## Searching films with (001) faces for a target ionisation energy

The aim was to find, among 8 films with (001) faces, a crystal with an ionisation energy of 5.620 eV within 0.100 eV. Calculations used vdW-DF-cx in VASP, one candidate after another. The structures used here had been relaxed with PBE.

The table below lists the band gap of each candidate from earlier calculations.

| candidate | crystal structure | film | band gap (eV) |
|---|---|---|---|
| AlPO4(001) | P2_1 | 13.5 Å | 4.485 |
| Si3Ge(001) | C2/m | 13.4 Å, H-capped | 0.958 |
| YNbO4(001) | P2/c | 10.6 Å | 3.427 |
| CsGaS2(001) | C2/c | 11.0 Å | 2.562 |
| Cs2CdF4(001) | I4/mmm | 14.9 Å | 3.857 |
| HfO2(001) | rutile | 19.4 Å | 3.415 |
| SiO2(001) | P4_12_12 | 8.8 Å | 3.550 |
| PtSiS(001) | P2_13 | 11.7 Å | 0.567 |

The choice of candidates followed a trend from earlier results for films with (001) faces. In these, the band gap and the ionisation energy mostly rise together.

We began with SiO2(001), which gives 8.203 eV. The result exceeds the target. PtSiS(001), with its smaller band gap of 0.567 eV, gives 5.643 eV. Its value matches 5.620 eV within the tolerance, so this crystal is the one we looked for.